For AlBO3 (R-3c), the biaxial strain in the (0001) plane giving a maximum zone-centre phonon frequency without LO shift of 1209.4 cm⁻¹ (within 7.0 cm⁻¹) is determined by a series of PBEsol runs in VASP. Calculations are available for -3, -1.5, 0, +1.5 and +3 % only.

Starting at 0 %, a value of 1246.0 cm⁻¹ is obtained.

As the result is too high and its dependence on the setting is not yet known, −1.5 % is tried as a second point. It yields 1280.3 cm⁻¹.

A linear estimate from the last two runs places the target at about +1.6 %, so the nearest available setting, +1.5 %, is used. It gives 1213.3 cm⁻¹.

With this, the tolerance is satisfied. In total, three runs were made.